The strain along [001] under uniaxial stress at which the maximum atomic spin moment of NbV2MoO8 (Cmmm) reaches 1.275 μB, within 0.005 μB, was determined from PBEsol calculations performed with GPAW. Runs can be performed only at the settings -0.8, 0, +0.8 and +1.6 %, and no intermediate values are accessible.

A first run at -0.8 % gave 1.211 μB. The first run was performed at an end of the range of settings and fell short of the target. The remaining candidates therefore lay on one side only, and the calculation was repeated with 0 %, giving 1.247 μB. The target is reached at about +0.62 % according to a straight line through the last two results. At +0.8 %, the closest available setting, 1.278 μB was found. This is within the tolerance, and the search was therefore ended.